Using UPET 0.3.1 with PET-OMAD-S, I searched for the pressure at which the volume per atom of C (diamond) comes to 5.576 Å³, within 0.007 Å³. The settings we could run are 0, 3, 6, 9 and 12 GPa. Nothing in between was computed.

Run 1 at 0 GPa comes out at 5.613 Å³. Pressure lowers the volume per atom. Given that the value is too high, 6 GPa is the sensible next setting, and it gives 5.536 Å³. The last two runs, joined by a straight line, hit the target at roughly 2.9 GPa. 3 GPa is the nearest setting I can use, and it gives 5.574 Å³. Close enough to the target of 5.576 Å³. Done after three runs.